Search over biaxial strain in the (010) plane for a target volume per atom in MnSeO4 (Cmcm)

Sought here is the biaxial strain in the (010) plane that gives MnSeO4 (Cmcm) a volume per atom of 12.927 Å³ within 0.020 Å³. The values come from PBEsol in VASP. Sampling is restricted to -3, -2, -1 and 0 %, with nothing in between.

Starting at 0 % yields 13.034 Å³.

So far the result is too high. Because stretching a crystal usually gives it more volume, the search turns to -1 %. The run there gives 12.914 Å³.

The target of 12.927 Å³ is met within the tolerance, and the search is complete after two runs.